Runs with PBE in CP2K determine at which biaxial strain in the (0001) plane the volume per atom of Pb2SeS (R-3m) equals 28.56 Å³, within 0.05 Å³. The available runs cover -1.5, -0.75, 0, +0.75 and +1.5 % and no other settings.

At −0.75 %, the first calculation yields 28.71 Å³.

Because stretching a crystal usually gives it more volume, a result that is too high points to −1.5 % as the next setting. That run gives 28.48 Å³. Both neighbouring settings, −1.5 % and −0.75 %, miss the tolerance, although their results lie on either side of the target of 28.56 Å³. Of the two, −1.5 % is closer, with 28.48 Å³. A linear estimate puts the target at about −1.24 %.